**The minimum direct gap of crystals that contain aluminium and the choice of a candidate**

Among 14 crystals that contain aluminium, a crystal is sought whose minimum direct gap is 2.31 eV, within 0.10 eV. Each candidate is calculated in turn with r2SCAN+D3(BJ), using the unnamed code. The volume per atom of every candidate is known from previous calculations and is tabulated as follows.

```
candidate        structure  volume per atom (Å³)
ZnAl3GaCdO8            R3m                 10.11
AlGa2In3Se3S3           Cm                 25.37
YScAlN3               P3m1                 11.27
AlAs           zinc blende                 22.60
AlGa2As2P             P3m1                 21.68
LaYAl2O6             I-42m                 10.41
AlInCu2Se4           P-3m1                 23.66
AlInO3                R-3c                  9.82
Al2GaInN4              I-4                 11.68
Al2GaAs2P               Cm                 21.72
AlAs              wurtzite                 22.58
Al3Ga2InP6            P31m                 20.95
AlGa2P3               Imm2                 20.10
AlAgTe2               P3m1                 26.45
```

For crystals that contain aluminium, previous results indicate that the minimum direct gap is mostly smaller where the volume per atom is larger. Candidates are chosen accordingly.

1. For the first candidate, ZnAl3GaCdO8, the minimum direct gap is found to be 3.59 eV.
2. The result exceeds the target, so the search turns to a larger volume per atom. With AlGa2P3, whose volume per atom is 20.10 Å³, the value is 2.28 eV.

This crystal is the one sought, and the search ends here.